## Selecting among crystals of four elements a crystal with a chosen maximum zone-centre phonon frequency without LO shift

The task is to find, among 16 crystals of four elements, a crystal whose maximum zone-centre phonon frequency without LO shift is 175.1 cm⁻¹, allowing a deviation of 20.0 cm⁻¹. We calculate the candidates one after another with MACE-MPA-0 in MACE. Before we begin, it is helpful to see the mean nearest-neighbour distance of each candidate. The values in the table come from earlier calculations.

| candidate | structure | mean nearest-neighbour distance (Å) |
|---|---|---|
| Ti2NbCN2 | P-3m1 | 2.15 |
| Ca2CdGeO5 | Pmm2 | 2.00 |
| Ga2BSbAs2 | I-4m2 | 2.36 |
| CoNiRh4S8 | F-43m | 2.23 |
| KLaMgH6 | P3m1 | 2.07 |
| HfNbSn2O6 | Fm-3m | 2.22 |
| ZrHfCO | R3m | 2.27 |
| Sr2ZrPbO6 | Fm-3m | 2.27 |
| Zn6Cu2CO | P4/mmm | 2.18 |
| Zn3GaAu3Sb | R3m | 2.68 |
| TiNbV2O8 | Cmmm | 1.99 |
| Ca2GaSbO6 | P4/mmm | 2.09 |
| HfGe2SnO8 | Cm | 1.94 |
| Li3AlGa2O6 | P-31m | 2.02 |
| TiTa3Nb4C4 | P3m1 | 2.18 |
| ZrHf4Pb5O15 | Cmm2 | 2.15 |

It helps to know a trend seen in earlier results for crystals of four elements: a larger mean nearest-neighbour distance usually comes with a lower maximum zone-centre phonon frequency without LO shift. We rely on this trend when picking candidates.

To begin with, we calculate Sr2ZrPbO6 and find a maximum zone-centre phonon frequency without LO shift of 764.0 cm⁻¹.

The result exceeds the target. Following the rule of thumb, we move to a larger mean nearest-neighbour distance and calculate Zn3GaAu3Sb, whose mean nearest-neighbour distance is 2.68 Å. The result is 174.6 cm⁻¹.

This crystal therefore meets the target of 175.1 cm⁻¹, and the search is complete. It took two runs.